### A worked search: the maximum zone-centre phonon frequency without LO shift of crystals of space group Cm

In this example we had 11 crystals of space group Cm and wanted to find one with a maximum zone-centre phonon frequency without LO shift of 245.05 cm⁻¹, within 10.00 cm⁻¹. We calculated the maximum zone-centre phonon frequency without LO shift with LDA in SIESTA, one candidate at a time.

Before starting, we collected the volume per atom of every candidate from earlier calculations, as shown in the following table.

```
candidate,volume per atom (Å³)
TiSnSe3S,22.5
AlGa2InSb4,29.7
TaSbS4,20.6
Cs2Sn2Br3Cl3,34.3
ZnCd3Se4,26.1
NbWI2N2,17.8
Cs2Pb2Br3Cl3,36.5
GaIn3Te2Se2,30.4
ZnPb3Se2S2,30.2
In4As2PN,23.6
MgZnO2,11.5
```

Our choice was guided by earlier results for crystals of space group Cm. In those, a larger volume per atom had mostly come with a lower maximum zone-centre phonon frequency without LO shift.

We began with Cs2Pb2Br3Cl3 and obtained a maximum zone-centre phonon frequency without LO shift of 232.81 cm⁻¹. Too low. We moved to a crystal with a smaller volume per atom and chose Cs2Sn2Br3Cl3, at 34.3 Å³. Its result was 224.68 cm⁻¹. The calculation for Cs2Sn2Br3Cl3 moved away from the target. This went against the rule of thumb, so the volume per atom did not tell the whole story. The search continued. We were below the target. Following the rule of thumb, we tried ZnPb3Se2S2, whose volume per atom of 30.2 Å³ is smaller. The result was 317.16 cm⁻¹. A straight line through the last two results gave about 33.4 Å³ for the volume per atom we needed. The closest candidate still available was GaIn3Te2Se2, at 30.4 Å³, and it gave 250.10 cm⁻¹. Since this matched the target of 245.05 cm⁻¹ closely enough, we had found the crystal we wanted.